# Adjusting the pressure to bring AgIrW2 (Pmm2) to a target lattice parameter c

The task is to find the pressure for which the lattice parameter c of AgIrW2 (Pmm2) equals 4.920 Å, allowing 0.003 Å. Runs are done with optB86b-vdW in VASP. Possible settings for the runs: 0, 3, 6 and 12 GPa only.

Starting at 0 GPa gives 4.938 Å. The result is too high, and pressure usually shortens the lattice parameters. Moved to 3 GPa accordingly, which gives 4.919 Å. Inside the tolerance, so search finished. Total: two runs. Interpolated between runs: 4.920 Å exactly at roughly 2.84 GPa.